**In search of the right biaxial strain in the (001) plane: the density of Cu12As4S13 (I-43m)**

At which biaxial strain in the (001) plane does the density of Cu12As4S13 (I-43m) come to 4.802 g/cm³, within 0.005 g/cm³? I tried to answer this with PET-OMAD-S calculations in UPET. I could only run the calculations at -1, 0, +1 and +2 %, so the answer has to come from those settings.

I started at 0 % and got 4.841 g/cm³. So far the value was too high. It is well established that stretching a crystal usually lowers its density, so the next setting to try was +2 %, and it gave 4.769 g/cm³. Fitting a straight line to the last two runs points to about +1.1 %. The nearest setting, +1 %, gives 4.803 g/cm³. This falls within the tolerance, and I stopped there.

Here is the full record of those runs, in the order they were made.

```
strain (%)  density (g/cm³)
0                     4.841
2                     4.769
1                     4.803
```